**Biaxial strain in the (0001) plane as a control parameter for the density of Co3NiSi4 (R3)**

The question addressed here is the biaxial strain in the (0001) plane needed for the density of Co3NiSi4 (R3) to reach 6.442 g/cm³ within 0.020 g/cm³. It is answered by WC calculations run in SIESTA 5.4.2. Calculations are available only at -3, -1.5, 0, +1.5 and +3 %.

The initial run is made at 0 % and gives 6.703 g/cm³. So far the value is too high. It is known that stretching a crystal usually lowers its density. The next run accordingly used +1.5 % and obtained 6.579 g/cm³.

From a linear estimate through the last two points, the target lies at about +3.2 %. The next run therefore uses +3 % and gives 6.450 g/cm³. This meets the target 6.442 g/cm³ within the tolerance, and no further run is needed.